For TiSn3Se2S6 (Cm), the aim is a density of 4.672 g/cm³, within 0.020 g/cm³, and the quantity to be varied is the biaxial strain in the (001) plane. The calculations were carried out at the PET-MAD-S 1.6+D3(BJ) level in UPET 0.3.1. Calculations are, however, available only at -2.4, -1.2, 0, +1.2 and +2.4 %, so the answer must be drawn from these settings alone.

Starting at 0 %, one obtains 4.513 g/cm³. It is known that stretching a crystal usually lowers its density. As the result obtained so far is too low, the search moves accordingly to -1.2 %, where the value is 4.597 g/cm³. Taking the last two results to lie on a straight line gives an estimate of about -2.3 %, and the run is made at the nearest available setting, -2.4 %. It gives 4.683 g/cm³. The search ends at -2.4 %, which gives 4.683 g/cm³ and thus meets the target of 4.672 g/cm³. It required three runs.